The aim is to find the strain along [0001] under uniaxial stress at which GeSn2Pb (P3m1) has a mean nearest-neighbour distance of 2.750 Å within 0.001 Å, using PBEsol calculations in VASP. Runs are available only at -3, -2, -1 and 0 %.

At -3 %, the starting point, the result is 2.737 Å. The current value is too low, and stretching a crystal usually moves its atoms apart. This points to -1 % as the next setting. It gives 2.748 Å. The last step went the right way but not far enough, so the next run is at 0 %. It gives 2.754 Å. The search ends without a match. Results for -1 % and 0 %, adjacent settings, lie on either side of 2.750 Å, both outside the tolerance. The nearest is -1 % at 2.748 Å. Interpolating linearly gives about -0.7 %.